## Searching among films with (10-10) faces for a crystal with a set electron affinity

Which of 10 films with (10-10) faces has an electron affinity of 3.60 eV, within 0.05 eV? I calculate the electron affinity with PBEsol in VASP, one candidate at a time.

I list below the known band gap of the candidates, as obtained in earlier calculations.

```
candidate,crystal structure,film,band gap (eV)
ScAl2Ga3N6(10-10),P31m,14.5 Å,2.318
Pb2SeS(10-10),R-3m,4.9 Å,1.147
SiGe(10-10),wurtzite,"10.2 Å, H-capped",0.748
Ga4BN5(10-10),–,"14 Å, B at the surface",1.885
BN(10-10),wurtzite,8.8 Å,3.687
Ge3Sn(10-10),P-3m1,"10.8 Å, H-capped",0.247
HgTe(10-10),P3_221,13.0 Å,0.851
SiC(10-10),wurtzite,"10.7 Å, H-capped",2.579
InAs(10-10),wurtzite,3.7 Å,1.371
ScAlN2(10-10),R-3m,3.5 Å,1.662
```

Earlier results for films with (10-10) faces show that those with a larger band gap mostly have a smaller value of electron affinity. I use this to choose the next candidate. The search begins with ScAlN2(10-10). Its electron affinity is 2.75 eV. Since this falls short, the next candidate should have a smaller band gap. I choose Ge3Sn(10-10), at 0.247 eV, and get 4.02 eV. Drawing a straight line through the last two points, I expect the target near a band gap of 0.715 eV. I take SiGe(10-10), at 0.748 eV the nearest one left, and get 3.64 eV. This is the crystal I was looking for, so the search ends here.